The question addressed here is which of 12 crystals of space group R3m that contain sulfur has a volume per atom of 24.973 Å³, within 0.300 Å³. The volume per atom is calculated for one candidate at a time with LDA in SIESTA 5.4.2.

The following table lists the candidates together with their mean atomic mass, which is already known.

\begin{tabular}{lr}
\hline
candidate & mean atomic mass (u) \\
\hline
In4Te3S3 & 93.83 \\
Ga2SeS & 62.62 \\
As4Te3S3 & 77.87 \\
SnTeS & 92.79 \\
GaAuTeS & 106.59 \\
Nb3SnS8 & 54.49 \\
GeAs2Te2S2 & 77.40 \\
Sb4Te3S3 & 96.60 \\
Bi4Te3S3 & 131.49 \\
Zn2SeS & 60.45 \\
InAuTeS & 117.86 \\
MgSnCS & 46.77 \\
\hline
\end{tabular}

Earlier results for crystals of space group R3m that contain sulfur show that those with a higher mean atomic mass mostly have a larger volume per atom, and this tendency guides the choice of candidates.

1. The search begins with Sb4Te3S3, for which the calculation gives 26.993 Å³.
2. The value lies above the target. The next candidate is therefore GeAs2Te2S2, with a lower mean atomic mass of 77.40 u, and its calculation yields 22.483 Å³.
3. A straight line through the last two results places the target at a mean atomic mass of about 88.00 u. Among the remaining candidates, SnTeS comes nearest, with 92.79 u, and gives 25.135 Å³.

This crystal is therefore the one sought, and the search concludes.